### The net spin moment per atom of NbCoCu (Imma) as a function of pressure, with a search for a target value

At which pressure does the net spin moment per atom of NbCoCu (Imma) reach 0.073 μB, within 0.006 μB? I answer this with PBEsol calculations in Quantum ESPRESSO. Only the settings 0, 3, 6 and 12 GPa can be calculated here.

Starting at 0 GPa, I get 0.126 μB. At the extreme setting used first, the computed value is too high. The remaining settings lie on a single side, and 3 GPa is taken next. It gives 0.102 μB. From a straight line through the last two points, the target should lie at about 6.6 GPa. The closest setting I can use is 6 GPa, and it gives 0.076 μB. It meets the target of 0.073 μB within the tolerance, so I made no further runs.